Target: an electronic permittivity of 2.957 for NaLiBrCl (R3m), within 0.005. The biaxial strain in the (0001) plane is varied, and each run is calculated with PBE in the unnamed plane-wave code. Runs can be made at -3, -1.5, 0, +1.5 and +3 % and at no other settings.

We start at 0 % and obtain 2.898. The result falls short of the target, but one run cannot show the direction. A second run, at -1.5 %, yields 2.925. A linear estimate from the last two runs gives about -3.3 %. The closest setting available is -3 %, which yields 2.955. This lies within the tolerance, and the search is complete.